Which of 8 crystals of four elements has a band gap of 0.71 eV within 0.10 eV? The band gap is calculated with r2SCAN in GPAW 26.7.0, one candidate at a time. Before the calculations, each structure was relaxed with PBEsol. The mean atomic mass of each candidate is already known:

```
candidate,structure,mean atomic mass (u)
GeSnPbC,P3m1,102.6
AlGa3Pb2O8,P1,55.6
Hf6SiSnB,P-6,136.5
GaIn2AsP2,Cc,72.7
Al2Ga2Sb3As,Fmm2,79.2
Ba2TaBiO6,R-3,76.1
Ca4Li2CdHg,R-3m,60.9
SrLi4Se2Br2,P4/mmm,48.1
```

The choice uses the trend found earlier for crystals of four elements: a higher mean atomic mass mostly comes with a smaller band gap. The search begins with GaIn2AsP2, with a band gap of 1.15 eV. The value exceeds the target, so Ba2TaBiO6, with a higher mean atomic mass of 76.1 u, comes next and gives 2.81 eV. The result for Ba2TaBiO6 moved away from the target, against the rule of thumb, so the mean atomic mass is not all that counts. The search continues. Being too high, the result calls for a higher mean atomic mass. GeSnPbC, with 102.6 u, gives 0.00 eV. Since the result is too low, we turn to a lower mean atomic mass and take Al2Ga2Sb3As (79.2 u). It gives 0.67 eV. This crystal matches the target of 0.71 eV within tolerance and is the one sought, found after four runs.